The task was to set the biaxial strain in the (110) plane so that NaCl (rock salt) had a minimum direct gap of 4.79 eV, within 0.01 eV. Calculations with PBE in Quantum ESPRESSO 7.5 answered it. Runs were possible only at -1.2, 0, +1.2 and +2.4 %.

A first run at 0 % came out at 4.98 eV. This was too high. With one run only, the direction was unknown. A run at +1.2 % gave 4.88 eV.

A linear estimate put the target at about +2.3 %. The next run used +2.4 %, the nearest setting. Result: 4.79 eV. The target was 4.79 eV, and this result fell within the tolerance. The search ended.